Exercise: which of 10 crystals that contain aluminium has a formation energy of -3.81 eV/atom, within 0.07 eV/atom? The formation energy is calculated one candidate at a time with LDA in VASP. The table lists the mean nearest-neighbour distance of every candidate, taken from earlier calculations.

```
candidate,structure,mean nearest-neighbour distance (Å)
LaLuAl2O6,Imm2,1.95
Sc3AlInN5,Imm2,2.15
AlIn4BBi4P2,C222,2.51
Al3In3SbP5,Cm,2.42
Al2W,Cmmm,2.64
NaAlGe,half-Heusler,2.70
Sc2AlGa2InN6,C2,2.09
Al6As5N,P3m1,2.30
AlIn5Sb5P,Cm,2.67
Mn2Al2GePb,P4mm,2.52
```

For crystals that contain aluminium, earlier results indicate that the formation energy is mostly higher where the mean nearest-neighbour distance is larger. The choice of candidates follows this trend.

The first candidate is Mn2Al2GePb. Its formation energy comes out as 0.05 eV/atom.

This result is too high. A crystal with a smaller mean nearest-neighbour distance is tried next. That is Sc2AlGa2InN6, with a mean nearest-neighbour distance of 2.09 Å. It gives -1.09 eV/atom.

The value exceeds the target, so the choice moves to a smaller mean nearest-neighbour distance. LaLuAl2O6 (1.95 Å) gives -3.77 eV/atom.

Since this agrees with the target -3.81 eV/atom, the crystal sought has been found.